Which of 9 films that contain aluminium has an electron affinity of 3.5 eV, within 0.1 eV? Candidates were calculated one at a time using PBEsol in VASP. The crystal structures had been relaxed with r2SCAN beforehand.

From earlier calculations, the band gap was available for every candidate:

```
candidate           crystal structure    film  band gap (eV)
Al2GaInN4(100)                    I-4  11.3 Å          0.456
Al6SbAs3P2(010)                    Cm   6.1 Å          0.877
Al2B3As5(100)                      C2  16.5 Å          0.919
Y2ScAlO6(11-20)                 P-6m2   7.1 Å          3.209
Al2GaAs3(010)                    Imm2   6.1 Å          0.335
AlGa2In2Sb5(11-20)                R3m   4.5 Å          1.109
AlBN2(010)                     Pmc2_1  20.1 Å          2.172
Al2PN(100)                      P-4m2  16.0 Å          0.607
AlBPN(11-20)                     P3m1   9.5 Å          1.553
```

Previous results for films that contain aluminium had shown that a larger band gap was mostly accompanied by a smaller electron affinity, and the next pick was based on this.

Run one was done for AlGa2In2Sb5(11-20) and gave 3.8 eV.

The value was above the target. AlBPN(11-20) followed, with a larger band gap of 1.553 eV, and yielded 3.5 eV.

The result met the target of 3.5 eV within the tolerance, so this was the crystal being sought.